## Finding the biaxial strain in the (001) plane at which Zr2Al (I4/mcm) reaches a target strain normal to the plane

At what biaxial strain in the (001) plane does Zr2Al (I4/mcm) reach a strain normal to the plane of −0.649 %, within 0.100 %? Calculations with PBEsol in GPAW 26.7.0 can answer that, as follows. The set of settings is fixed at -1, -0.5, +0.5 and +1 %, and runs outside that set are not possible.

At +1 % the result is −1.473 %.

So far the result is too low, and because a crystal that is stretched in a plane usually gets thinner across it, the search moves to +0.5 %. That run gives −0.701 %. That is within tolerance of the target, so the search stops here.